We searched 16 films with (10-10) faces for one with a work function of 4.54 eV, within 0.07 eV, computing the work function of each candidate in turn with r2SCAN in VASP 6.6.1.

Earlier calculations give the mean nearest-neighbour distance of each candidate, listed below.

```
candidate       crystal structure    film  mean nearest-neighbour distance (Å)
TaCo2(10-10)             P6_3/mmc   8.1 Å                                 2.41
HfTiN2(10-10)               P-3m1   8.9 Å                                 2.06
HfAl2(10-10)             P6_3/mmc   4.5 Å                                 2.70
CaAs(10-10)                 P-62m  18.0 Å                                 2.79
TaN(10-10)                  P-62m   7.5 Å                                 2.09
Cu2Ag(10-10)                P-3m1   9.3 Å                                 2.52
NbW2(10-10)             CdI2 type   3.9 Å                                 2.50
Ta5NbN6(10-10)              P-62m   4.5 Å                                 2.00
Sr(10-10)                     hcp   3.6 Å                                 4.24
PtTe(10-10)             NiAs type   7.3 Å                                 2.76
PtSn(10-10)             NiAs type   7.1 Å                                 2.69
ZrAlNi(10-10)               P-62m  17.8 Å                                 2.55
Na3P(10-10)              P6_3/mmc   8.5 Å                                 2.69
MgZn2(10-10)             P6_3/mmc  13.4 Å                                 2.69
Mg2Pb(10-10)            CdI2 type  11.7 Å                                 3.04
ZnGeN2(10-10)                R-3m   4.3 Å                                 1.93
```

The choice is guided by earlier results for films with (10-10) faces, in which a larger mean nearest-neighbour distance mostly came with a smaller work function.

1. The first candidate is TaCo2(10-10), whose work function comes out as 4.33 eV.
2. Since the result is too low, we chose TaN(10-10), whose mean nearest-neighbour distance is smaller at 2.09 Å, and obtained 4.49 eV.

With this the target of 4.54 eV is met within the tolerance, and this crystal is the answer.